Calculations with r2SCAN+rVV10 in VASP are used to identify the biaxial strain in its plane that brings the electron affinity of GeSe (single layer) to 3.51 eV, within 0.01 eV. The calculations rest on crystal structures obtained beforehand by relaxation with PBE. Only the settings 0, +0.75, +1.5 and +3 % are accessible to calculation.

A first calculation is carried out at 0 % and returns 3.38 eV. A result below the target at the outermost setting leaves only one direction open for the search. The calculation proceeds to +0.75 %, which gives 3.45 eV.

Drawing a straight line through the two most recent runs gives an estimate of about +1.39 %. Of the available settings, +1.5 % lies nearest, and the run there gives 3.51 eV. The target is thereby reached within the tolerance, and the search closes after three runs.